# Screening crystals of space group R3 that contain oxygen by lattice parameter a

The task was to find, among 9 crystals of space group R3 that contain oxygen, one whose lattice parameter a was 5.148 Å within 0.020 Å. Candidates were calculated one at a time with SevenNet-0+D3(BJ) in SevenNet.

The mean atomic mass was already known for each candidate and is listed below.

```
candidate   mean atomic mass (u)
ZnCdSiGeO6                 37.45
GaIn3O6                    51.02
MgZnSi2O6                  24.18
MgZnSn2O6                  42.31
CdPO3                      38.28
ZnPO3                      28.87
TiZn2SnO6                  39.33
Mg2HfGeO6                  39.57
MgZnGe2O6                  33.09
```

We relied on a trend seen earlier for crystals of space group R3 that contain oxygen, where those with a higher mean atomic mass mostly also had a larger lattice parameter a. The search began with MgZnSi2O6, at 4.764 Å. This was too low, so the next candidate had a higher mean atomic mass: ZnCdSiGeO6, at 37.45 u. It gave 4.985 Å. The value fell short of the target, so we moved to a higher mean atomic mass and took MgZnSn2O6 (42.31 u), which gave 5.320 Å. A linear estimate from the last two results gave a mean atomic mass of about 39.81 u. The closest remaining candidate was Mg2HfGeO6 (39.57 u), which gave 5.154 Å. This was the crystal being looked for, and the search ended there.